Finding the biaxial strain in the (0001) plane for a set volume per atom in SrSnB2O6 (R-3)

At which biaxial strain in the (0001) plane does the volume per atom of SrSnB2O6 (R-3) come to 12.666 Å³, within 0.020 Å³? Calculations with PBE in VASP 6.6.1 answer this. Only the settings 0, +1, +2 and +3 % are available for this search.

A first run at 0 % returns 12.346 Å³. The current value is too low. It is known that stretching a crystal usually gives it more volume. This points the search to +2 %, and the run there gives 12.549 Å³.

A straight line through the last two runs reaches the target at about +3.2 %. The nearest available setting is +3 %, and it gives 12.655 Å³. With this result inside the tolerance, the search concludes after three runs.